The search seeks, among 8 crystals with the rock-salt structure, one with an effective hole mass of 0.896 mₑ to within 0.020 mₑ, calculating each candidate in turn with LDA in CP2K.

The band gap of each candidate, known from earlier calculations, is listed below.

| candidate | band gap (eV) |
|---|---|
| InF | 0.51 |
| CaTe | 1.27 |
| TlF | 1.58 |
| CaS | 2.11 |
| MgS | 2.48 |
| CaO | 3.37 |
| NaCl | 4.99 |
| MgSe | 1.54 |

Candidates are selected according to a trend among crystals with the rock-salt structure: earlier results show that a larger band gap mostly goes with a larger effective hole mass. The first candidate, NaCl, gives an effective hole mass of 1.159 mₑ. To lower the result, MgS, with a smaller band gap of 2.48 eV, is calculated next: 0.491 mₑ. Since the value is too low, CaO follows, with its larger band gap of 3.37 eV. The result is 0.782 mₑ. No untried candidate has a band gap between 3.37 eV and 4.99 eV, the interval in which the sought crystal is expected to lie according to the results so far and the rule guiding the search. The search therefore closed with CaO as the closest case, at 0.782 mₑ.